The task was to find, among 9 crystals that contain selenium, one whose Fermi velocity was 4.273 ×10⁵ m/s within 0.200 ×10⁵ m/s. Candidates were calculated one at a time with PBEsol in VASP 6.6.1.

The mean nearest-neighbour distance of each candidate was known from earlier calculations:

```
candidate    structure  mean nearest-neighbour distance (Å)
CrSe       zinc blende                               2.4763
KVSe2              R3m                               2.7208
AuSbSe2            R3m                               2.7229
LaSe         rock salt                               3.0095
HgPbSeS         P4/mmm                               2.8726
LuSe         rock salt                               2.7746
In2TeSe           R-3m                               2.9622
InSe         rock salt                               2.9048
PdPtSe2          P-3m1                               2.6169
```

For crystals that contain selenium, a larger mean nearest-neighbour distance had mostly come with a higher Fermi velocity in earlier results, so the search followed that trend.

The first candidate was AuSbSe2, with a Fermi velocity of 7.075 ×10⁵ m/s.

This was too high, so the next candidate had a smaller mean nearest-neighbour distance: PdPtSe2, at 2.6169 Å. It gave 4.744 ×10⁵ m/s.

To bring the value down, we picked CrSe, with a smaller mean nearest-neighbour distance of 2.4763 Å, and obtained 4.396 ×10⁵ m/s.

This was the crystal the search had been looking for, found after three runs.